# Selecting among crystals that contain silver by band gap

Which of 11 crystals that contain silver has a band gap of 5.5 eV, within 0.1 eV? The band gap is calculated for one candidate at a time with DSH in VASP. A separate relaxation with r2SCAN supplied the crystal structures.

The mean atomic mass of every candidate is already known. The table lists it.

| candidate | mean atomic mass (u) |
|---|---|
| Zn2AlAgTe4 (I-42m) | 97.00 |
| AlAgSe2 (I-42d) | 73.20 |
| AlAgO2 (R-3m) | 41.71 |
| AlAgSe2 (P6_3/mmc) | 73.20 |
| Ca2AlAgTe4 (I-42m) | 90.68 |
| AlAgS2 (R-3m) | 49.74 |
| AgHgSI (Pmma) | 116.86 |
| AgCSN (R3m) | 41.49 |
| AlAgSe2 (R-3m) | 73.20 |
| AgGeBO4 (I-4) | 36.47 |
| AgSnBO4 (I-4) | 43.06 |

Among crystals that contain silver, a higher mean atomic mass has in earlier results mostly gone together with a smaller band gap. The search draws on this tendency. We begin with Zn2AlAgTe4, which gives 2.3 eV. This is too low, so a crystal with a lower mean atomic mass comes next. It is AgGeBO4, with a mean atomic mass of 36.47 u, and it gives 5.5 eV. This value is close enough to the target of 5.5 eV. The search among the crystals ends here.